## Pressure as a means of setting the Fermi velocity of MgAg (CsCl type)

This study seeks the pressure that brings the Fermi velocity of MgAg (CsCl type) to 12.99 ×10⁵ m/s, within 0.02 ×10⁵ m/s, by means of PBEsol calculations with the unnamed plane-wave code. The set of settings at which runs were possible comprises 0, 5, 10 and 15 GPa and no others.

The search starts at 15 GPa and returns 13.18 ×10⁵ m/s.
A result that is too high at the outermost setting leaves only one direction open. The subsequent run therefore used 10 GPa, for which the value was 13.09 ×10⁵ m/s.
From a linear estimate through the last two points, the target is expected near 4.4 GPa. We therefore run at 5 GPa, the closest available setting, and obtain 12.98 ×10⁵ m/s.
This falls within the tolerance, and the search is accordingly concluded.